Matching a wanted volume per atom within crystals of space group P6_3/mcm

We search 11 crystals of space group P6_3/mcm for a volume per atom of 20.81 Å³, allowing 0.40 Å³. The volume per atom of each candidate is computed separately with PBE in VASP.

For every candidate, the mean atomic mass is known beforehand and given below.

| candidate | mean atomic mass (u) |
|---|---|
| Ca6GaN5 | 31.69 |
| La5Cr3P | 97.95 |
| V5Hg3B | 96.37 |
| Sr6GaN5 | 55.46 |
| Er5Co3B | 113.77 |
| Ti5VSn3 | 71.82 |
| Li8NiSb3 | 39.96 |
| Hf5MnSn3 | 144.84 |
| Er5NiPb3 | 168.51 |
| Zr2In3Fe3Sn | 90.35 |
| Hf2Mn3CuBi3 | 134.70 |

For crystals of space group P6_3/mcm, earlier results link a higher mean atomic mass to a larger volume per atom in most cases. Candidates are picked with this in mind.

Starting with Zr2In3Fe3Sn, we obtain 18.92 Å³. Since the value is below the target, we turn to Er5Co3B, with a higher mean atomic mass of 113.77 u. It returns 19.72 Å³. A straight line through the last two results puts the target at a mean atomic mass of about 145.68 u. Of the remaining candidates, Hf5MnSn3 comes nearest (144.84 u), and it gives 20.75 Å³. The result is close enough to 20.81 Å³, and this crystal completes the search.